Which of the crystals of space group R-3m that contain silicon has the wanted elastic constant C33

The question was which of 16 crystals of space group R-3m that contain silicon had an elastic constant C33 of 226.5 GPa, within 10.0 GPa. We calculated the elastic constant C33 one candidate at a time, with MACE-MPA-0 in MACE. Each candidate had a mean nearest-neighbour distance from previous calculations. These values are listed below.

| candidate | mean nearest-neighbour distance (Å) |
|---|---|
| VNiSi4 | 2.36 |
| CoPdPt2Si8 | 2.43 |
| Hf3Si3N8 | 1.90 |
| CoCuSi4 | 2.34 |
| Si4Ge | 2.37 |
| Mn2GaCo4Si | 2.41 |
| FeCoSi4 | 2.33 |
| ZrSi5N8 | 1.86 |
| TiTaSi2 | 2.53 |
| LuSiO | 2.25 |
| TaNbSi2 | 2.54 |
| MgSiAs2 | 2.60 |
| FeRuSi4 | 2.35 |
| Co2Ni3Si10 | 2.32 |
| Ni3IrSi8 | 2.36 |
| HfNiSi4 | 2.39 |

Among crystals of space group R-3m that contain silicon, a larger mean nearest-neighbour distance had mostly gone with a lower elastic constant C33 in earlier results. We used this to choose. Ni3IrSi8 was calculated first. The elastic constant C33 was 253.7 GPa. The result was above the target. We chose HfNiSi4, whose mean nearest-neighbour distance was larger at 2.39 Å. It gave 264.4 GPa. The value for HfNiSi4 went the wrong way. Mean nearest-neighbour distance did not explain everything. We kept searching. Being too high, the value points to a larger mean nearest-neighbour distance. Accordingly, CoPdPt2Si8 (2.43 Å) is calculated next, giving 223.5 GPa. That was within the tolerance, so this crystal was the one sought. No more crystals were tried.